## Pressure needed to reach a target lattice parameter a in Sr2SnPbO6 (P4/mmm)

At which pressure does the lattice parameter a of Sr2SnPbO6 (P4/mmm) reach 4.1314 Å, within 0.0030 Å? This is answered here by calculations with SevenNet-l3i5 in SevenNet 0.13.0. The runs were limited to 0, 2, 4 and 6 GPa, and any answer has to be chosen from among these settings.

We begin at 0 GPa, where the calculation gives 4.1987 Å. Because pressure usually shortens the lattice parameters, a result that is too high tells us which side to search on. The next run uses 4 GPa and gives 4.1541 Å. A straight line through the last two runs reaches the target at about 6.0 GPa. The nearest available setting is 6 GPa, which gives 4.1335 Å. The value is within the tolerance, which completes the search after three runs.

Each run mentioned above appears in the table below, listed in the order of execution.

```json
[
  {"pressure (GPa)": 0, "a (Å)": 4.1987},
  {"pressure (GPa)": 4, "a (Å)": 4.1541},
  {"pressure (GPa)": 6, "a (Å)": 4.1335}
]
```